Which strain along the line at right angles to a shortest lattice vector under uniaxial stress brings the mean nearest-neighbour distance of BiSb3Te4Se2 (single layer) to 3.020 Å, give or take 0.001 Å? The calculations below, done with PBE in CP2K, settle it. As for the grid, it covers -0.8, 0, +0.8 and +1.6 % and nothing in between, since no other settings could be run.

First try: +1.6 %, which gives 3.025 Å.
So far the result is too high, and stretching a crystal usually moves its atoms apart. That points to 0 %, and running it gave 3.020 Å.
With that, the target is met within tolerance and no further runs are needed.